Screening of crystals of space group R-3m that contain chlorine for a target band gap

From 12 crystals of space group R-3m that contain chlorine, a crystal with a band gap of 4.379 eV, within 0.200 eV, was sought. Each candidate was calculated individually with PBE in CP2K 2026.2. Previously calculated values of the volume per atom for the candidates are summarised below.

```
candidate  volume per atom (Å³)
CsLaCl4                  34.985
In2PCl                   25.906
Ag2BrCl                  23.891
PtPbCl6                  34.347
Al2PCl                   19.787
Ag2ICl                   25.615
KLaCl4                   31.250
K2ICl                    38.938
Na2ICl                   28.860
Li4PCl                   18.703
Sr2NCl                   23.912
Li2ICl                   22.257
```

Earlier results for crystals of space group R-3m that contain chlorine showed that those with a larger volume per atom mostly had a larger band gap. This guided the choice of candidates.

1. The initial candidate, Li4PCl, gave a band gap of 0.756 eV.
2. The next candidate, KLaCl4, was chosen for its larger volume per atom of 31.250 Å³, because the previous value was too low. It gave 4.706 eV.
3. A linear estimate from the two most recent results put the target near a volume per atom of 30.211 Å³. The closest remaining candidate was Na2ICl, with 28.860 Å³, which yielded 3.164 eV.

No further candidate was calculated. Taken together, the results and the search rule indicated volume per atom between 28.860 Å³ and 31.250 Å³ for the wanted crystal, yet no untried candidate had a value there. Of all the results, that of KLaCl4 came closest, with 4.706 eV.